Locating the pressure that sets the density of WN (WC type)

Calculations with PBE in VASP 6.6.1 were used to find the pressure at which WN (WC type) has a density of 16.16 g/cm³, within 0.03 g/cm³. Only the settings 0, 4, 8 and 16 GPa can be computed.

The first run, at 0 GPa, gave 15.83 g/cm³. So far the result is too low. It is known that pressure raises the density. The search therefore moves to 4 GPa. There the value is 16.00 g/cm³. A linear estimate from the last two runs places the target near 7.8 GPa. We used the nearest available setting, 8 GPa, and obtained 16.16 g/cm³. This meets the tolerance. In total, the search required three runs.